Aim: find the share of Ag replaced by Li at which AgHF2 (R-3m) has a lattice parameter a of 3.091 Å, within 0.050 Å, using PBEsol in VASP. We can run at 0, 25, 50, 75 and 100 % only.

The first run, at 25 %, gives 3.545 Å. The result is too high. To find the direction, a second run is made at 50 %, which gives 3.430 Å. The last step went the right way but not far enough, so the next run goes further, to 75 %: 3.217 Å. A straight line through the two latest runs hits the target at about 90 %. At 100 %, the nearest available setting, the result is 2.975 Å. The target of 3.091 Å falls between the results for 75 % and 100 %, and neither is close enough. The best available is 100 %, with 2.975 Å. Interpolating linearly between the two gives about 88 %.